Films that contain sulfur: identification of a crystal with a specified electron affinity

A crystal with an electron affinity of 3.7 eV (tolerance 0.1 eV) is sought among 10 films that contain sulfur. Each candidate is calculated in turn, using PBEsol in SIESTA. The calculations used structures previously relaxed with PBE. For reference, the band gap of each candidate, known from previous calculations, is tabulated here.

```
candidate         crystal structure                     film  band gap (eV)
SrMgS2(001)                       –  12 Å, Mg at the surface            1.8
Zn4CdSeS4(11-20)                R3m                    3.9 Å            2.9
Pb3Se2S(11-20)                P-3m1                    8.7 Å            1.2
CsGaS2(001)                    C2/c                   11.0 Å            2.8
Ge2TeS(010)                      Cm                    4.0 Å            1.0
KLi2PS4(100)                  I-42m                   16.3 Å            2.4
LaAgSO(100)                  P4/nmm                    8.2 Å            1.5
MgBe2Pb2S5(100)                C2/m                   12.9 Å            0.8
Ga2S3(010)                       Cc                    6.6 Å            2.0
Sn2PbS3(10-10)                P-3m1                    3.6 Å            0.5
```

For films that contain sulfur, a larger band gap has mostly been found together with a smaller electron affinity in earlier results. The next candidate was selected on this basis.

For Ga2S3(010), taken first, the electron affinity is found to be 4.0 eV. Since the result is too high, CsGaS2(001) follows, its band gap being larger at 2.8 eV. It gives 2.2 eV. Since the result is too low, KLi2PS4(100) follows, its band gap being smaller at 2.4 eV. It gives 3.3 eV. Closest result so far: 4.0 eV, for Ga2S3(010). By the guiding rule and the computed values, the wanted band gap should fall between 2.0 eV and 2.4 eV. No untried candidate is found there, so the search toward 3.7 eV is closed after three runs.